Log: band gap of Zn3HgSe2S2 (Cm) as a function of strain along [100] under uniaxial stress

I am searching for the strain along [100] under uniaxial stress that brings the band gap of Zn3HgSe2S2 (Cm) to 1.37 eV, within 0.01 eV. Each run is an HSE06@PBE calculation in GPAW. All geometries come from an earlier relaxation with r2SCAN. I can only run the calculations at -1.5, -0.75, 0, +0.75 and +1.5 %.

Run 1 at 0 %: 1.40 eV. Above target. One run is not enough to choose a direction, so next is -1.5 %, giving 1.46 eV. The linear estimate from the last two runs is about +0.75 %. I used +0.75 %, the closest setting, and got 1.37 eV. This is within tolerance, so the search ends after three runs.